Tuning the lattice parameter b of Ti3Co2NiSi3 (Amm2) by share of Si replaced by Ge

This memo reports a search for the share of Si replaced by Ge at which Ti3Co2NiSi3 (Amm2) has a lattice parameter b of 10.390 Å, to within 0.010 Å. All runs use SevenNet-0 in SevenNet. Only the following settings can be checked: 0, 33.3, 66.7 and 100 %.

At 100 %, the starting point, the result is 10.613 Å. Run one was made at the end of the range and returned too high a value. That leaves settings on one side only. 33.3 % comes next and gives 10.478 Å. The last step went the right way but not far enough, so 0 %, further on, is next. It gives 10.396 Å. This lies within tolerance of the target of 10.390 Å, and the search ends after three runs.

Below is the complete list of runs, kept in the order they were performed.

| share replaced (%) | b (Å) |
|---|---|
| 100 | 10.613 |
| 33.3 | 10.478 |
| 0 | 10.396 |